## Determination of the pressure at which AlP (wurtzite) attains a specified minimum direct gap

This entry determines, by calculations with PBEsol in VASP 6.6.1, the pressure that brings the minimum direct gap of AlP (wurtzite) to 2.334 eV within 0.010 eV. Only the settings 0, 2, 4 and 8 GPa may be used for the runs.

The first calculation, at 8 GPa, yields 2.587 eV. At the extreme setting used first, the value was too high. This leaves only the settings on one side to be tried. The run at 4 GPa gives 2.468 eV. From the last two runs, a linear estimate puts the target at about -0.5 GPa. At 0 GPa, the nearest setting to this, the result is 2.329 eV. That result lies within the tolerance, and the search is complete.

The complete sequence of runs is tabulated below.

<table>
<tr><th>pressure (GPa)</th><th>minimum direct gap (eV)</th></tr>
<tr><td>8</td><td>2.587</td></tr>
<tr><td>4</td><td>2.468</td></tr>
<tr><td>0</td><td>2.329</td></tr>
</table>